# Picking a crystal by density from crystals of space group P4/nmm

Among 13 crystals of space group P4/nmm, I want the one whose density comes to 6.243 g/cm³ within 0.200 g/cm³. The density is calculated with SevenNet-0 in SevenNet, candidate by candidate.

The mean atomic mass is already known for every candidate:

| candidate | mean atomic mass (u) |
|---|---|
| YInN2 | 58 |
| InAuBi | 174 |
| CoPdGe | 79 |
| BaZnNF | 59 |
| MoO3 | 36 |
| YPt2SnP | 126 |
| LaFeSi | 74 |
| PbBrF | 102 |
| Sb2POF | 62 |
| SrCuOF | 47 |
| LaPbO | 121 |
| InNiPd | 93 |
| BaMg2Pb2 | 120 |

Among crystals of space group P4/nmm, a higher mean atomic mass has mostly gone with a higher density in earlier results, so I let the mean atomic mass guide my choice.

1. The first crystal I calculate is InAuBi, with a density of 10.470 g/cm³.
2. Too high. I switch to a lower mean atomic mass, choosing InNiPd at 93 u: 9.563 g/cm³.
3. The result is too high. Next is MoO3, with a mean atomic mass of 36 u, which is lower. It gives 4.030 g/cm³.
4. Drawing a straight line through the last two points, I expect the target near a mean atomic mass of 59 u. I take BaZnNF (59 u) and get 5.830 g/cm³.
5. A straight line through the last two results puts the target at a mean atomic mass of about 64 u. Of the candidates left, Sb2POF is nearest (62 u), and it gives 5.761 g/cm³.
6. Sb2POF does not follow the guide: its result is further off. So mean atomic mass is not the only thing that matters, and I continue. Since the value is too low, I pick LaFeSi, whose mean atomic mass is higher at 74 u. Result: 6.147 g/cm³.

This is the crystal I was looking for, and the search ends after six runs.